**Screening of crystals of two elements by density of states near the Fermi level**

The task is to identify which of 12 crystals of two elements reaches a density of states near the Fermi level of 0.24 states/eV per atom within 0.01 states/eV per atom. Calculations with PBEsol+D3 in GPAW 26.7.0 treat one candidate at a time. The crystal structures used in these calculations had previously been relaxed with r2SCAN.

The candidates and their known mean atomic mass are listed in the table below.

| candidate | structure | mean atomic mass (u) |
|---|---|---|
| LaAu2 | P6/mmm | 177.6 |
| Si5C3 | Pm | 22.1 |
| SiC | Pmma | 20.0 |
| SiC | WC type | 20.0 |
| SiC | NiAs type | 20.0 |
| AuSn4 | Ccce | 134.4 |
| In4Au | Ccce | 131.2 |
| GaAu | Pnma | 133.3 |
| Au5Sn | R32 | 183.9 |
| Cu7Ag | P-6m2 | 69.1 |
| Al5Cd3 | P2/m | 59.0 |
| Al3Cu2 | P-3m1 | 41.6 |

Among crystals of two elements, a higher mean atomic mass mostly goes with a higher density of states near the Fermi level, according to earlier results. The search makes use of this.

The first candidate is Au5Sn, with a density of states near the Fermi level of 0.28 states/eV per atom. Because the result is too high, AuSn4 is calculated next. Its mean atomic mass of 134.4 u is lower, and it yields 0.44 states/eV per atom. Against the rule of thumb, the result for AuSn4 lies further from the target. The mean atomic mass alone does not determine the outcome, so the search proceeds. To bring the value down, the next candidate is Al5Cd3, with a lower mean atomic mass of 59.0 u. Its result is 0.37 states/eV per atom. The result lies above the target. The search therefore moves to SiC (Pmma), whose mean atomic mass is lower at 20.0 u, and obtains 0.14 states/eV per atom. A straight line through the last two results places the target at a mean atomic mass of about 37.0 u. Of the remaining candidates, Al3Cu2 comes closest with 41.6 u, and it gives 0.26 states/eV per atom. A linear estimate from the last two results puts the target near a mean atomic mass of 38.0 u. The nearest remaining candidate is Si5C3 (22.1 u), which yields 0.25 states/eV per atom. This crystal fulfils the condition, which concludes the search.